## Search among crystals of space group R3 for a crystal with a set maximum zone-centre phonon frequency without LO shift

Among 10 crystals of space group R3, a crystal with a maximum zone-centre phonon frequency without LO shift of 311.67 cm⁻¹, within 9.00 cm⁻¹, is sought. Candidates are calculated one after the other with rVV10 in the unnamed code.

Below, the candidates are listed together with their volume per atom, known from earlier calculations.

```
candidate   volume per atom (Å³)
Cr2SiGeSe6                 22.90
Sn3TeSe5                   27.98
TiFeI6                     34.74
GaAsP2Se6                  26.17
GaAsP2Te6                  31.20
TiGaCl6                    23.89
Hf3Te5Se                   30.64
Mo3Te5Se                   26.06
Nb3SeS5                    20.39
GaAsP2S6                   23.24
```

In choosing candidates, use is made of earlier results for crystals of space group R3, in which a lower maximum zone-centre phonon frequency without LO shift was mostly found where the volume per atom was larger. A first calculation was made for Sn3TeSe5, giving 209.13 cm⁻¹. To bring the result up, a candidate with a smaller volume per atom is needed. The next calculation is for TiGaCl6, with a volume per atom of 23.89 Å³, and gives 323.13 cm⁻¹. Since the result was too high, Mo3Te5Se was chosen next for its larger volume per atom of 26.06 Å³. A value of 284.38 cm⁻¹ was obtained. At this stage the search is considered complete, with no crystal found. The results so far, read together with the search rule, point to a volume per atom between 23.89 Å³ and 26.06 Å³. No untried candidate is located in that range. Of all the results, the one for TiGaCl6 came closest, at 323.13 cm⁻¹. The total effort amounted to three runs.